At which share of N replaced by O does TaN (WC type) have a lattice parameter c of 2.9069 Å, within 0.0020 Å? To be answered by PET-MAD-S 1.6 calculations in UPET 0.3.1. Runs are available only at 0, 5.56, 12.5 and 25 %.

First run at 0 % gives 2.8698 Å. Result of the first run is below the target. That run already sat at the limit of the range, so the search can only move one way. 5.56 % gives 2.8763 Å.

From a linear fit to the last two runs, target near 31.7 %. Closest setting 25 % gives 2.9055 Å. The result is close enough to 2.9069 Å. Search ends.